## Matching a target density within crystals of space group P4mm

Goal: among 13 crystals of space group P4mm, one with a density of 6.095 g/cm³, within 0.400 g/cm³. Candidates run one by one with PBE in VASP. Mean atomic mass is known for all candidates and listed here:

| candidate | mean atomic mass (u) |
|---|---|
| Cd3CoCu3Ag | 86.8 |
| ZnCoNiSn | 75.4 |
| Ga2Fe3Co3Ag2 | 70.0 |
| CoNi2IrSi8 | 49.4 |
| Ni3Au5 | 145.1 |
| Zn2SnAsP | 71.1 |
| AlAgPtIr | 130.5 |
| TiPdPt2 | 136.1 |
| Zn2PbBiP | 115.6 |
| K2Ca2BiAs | 73.7 |
| Ce2AlCo2As | 83.3 |
| Li3Zn3Cr2 | 40.1 |
| Cs2Na2TeS | 78.6 |

Among crystals of space group P4mm, a higher mean atomic mass has mostly gone with a higher density in earlier results. The choice follows this.

The first candidate, Cd3CoCu3Ag, gives 9.050 g/cm³. This is too high, so a crystal with a lower mean atomic mass is taken next: Ga2Fe3Co3Ag2, whose mean atomic mass is 70.0 u. It gives 8.613 g/cm³. The result is too high, so CoNi2IrSi8 follows, its mean atomic mass lower at 49.4 u. Result 5.963 g/cm³. It is within tolerance, so this is the crystal sought.